We search 11 crystals of space group P1 for a band gap of 2.35 eV within 0.10 eV. The band gap of each candidate is calculated separately with PBEsol in VASP 6.6.1. We list the mean nearest-neighbour distance of the candidates in the table below. The values are taken from earlier calculations.

| candidate | mean nearest-neighbour distance (Å) |
|---|---|
| Si3Ge5 | 2.3965 |
| Cu3AgGe2S6 | 2.2550 |
| YScAl2N4 | 2.0664 |
| MgZn5Hg2Te4S4 | 2.4512 |
| WMoS3O | 2.1951 |
| MgZn3Cl8 | 2.2699 |
| Na2Ga2SiGe3O12 | 1.7991 |
| Si3Sn5 | 2.5526 |
| Si6Ge3Sn3N16 | 1.7725 |
| Mg5ZnAl4N8 | 1.9509 |
| Sc4AlGa2BN8 | 1.8694 |

We rely on a trend found in earlier results for crystals of space group P1. A larger mean nearest-neighbour distance there mostly comes with a smaller band gap. This trend informs which candidate to try.

For Cu3AgGe2S6, the first candidate, the band gap is 0.00 eV. The result is below the target. A smaller mean nearest-neighbour distance is chosen next: Na2Ga2SiGe3O12, with 1.7991 Å, which gives 3.16 eV. Drawing a straight line through the last two results gives a mean nearest-neighbour distance near 1.9160 Å. Mg5ZnAl4N8, with a mean nearest-neighbour distance of 1.9509 Å, is the nearest candidate left and yields 2.39 eV. This value is within the tolerance. The search ends with this crystal, after three runs.